**Setting the band gap of Sc2Al3B3N8 (Pm) by adjusting the pressure**

Using VASP at the r2SCAN level, I search for the pressure that brings the band gap of Sc2Al3B3N8 (Pm) to 2.494 eV, with a tolerance of 0.005 eV. For this question I was limited to 0, 2, 4 and 8 GPa.

I begin at 2 GPa, where I find 2.517 eV.

Since the result is too high and one run does not indicate the direction, I add a run at 4 GPa, which gives 2.493 eV.

This is close enough to 2.494 eV to meet the tolerance, and I stopped there.